For NiPdGe2 (Pmn2_1), the aim is a transverse strain of 0.178 %, within 0.040 %. The strain along [001] under uniaxial stress is varied, and each setting is calculated with PBE in the unnamed plane-wave code. Calculations are available only at -1, -0.5, +0.5 and +1 %.

The search begins at +1 %, which yields -0.351 %. The value so far is too low. It is known that a crystal that is stretched in one direction usually shrinks across it. The next run therefore uses +0.5 %, which gives -0.174 %. Fitting a straight line through the last two runs suggests about -0.49 %. At -0.5 %, the nearest available setting, the value is 0.173 %. The target of 0.178 % is thus met within the tolerance. The search ends after three runs.